Target: a lattice parameter c of 12.0637 Å for Zr2CS (P6_3/mmc), within 0.0070 Å, to be reached by adjusting the pressure. Runs use PBEsol in VASP. We can run at 0, 2.5, 5 and 7.5 GPa, nothing in between.

A first calculation at 0 GPa yields 12.1115 Å. Current result too high, and pressure usually shortens the lattice parameters, so the search moves to 5 GPa. Result: 12.0192 Å. By a straight line through the last two points, the target lies at about 2.6 GPa. The run at 2.5 GPa, the closest setting available, gives 12.0638 Å. Target reached within the tolerance after three runs, so no further runs are needed.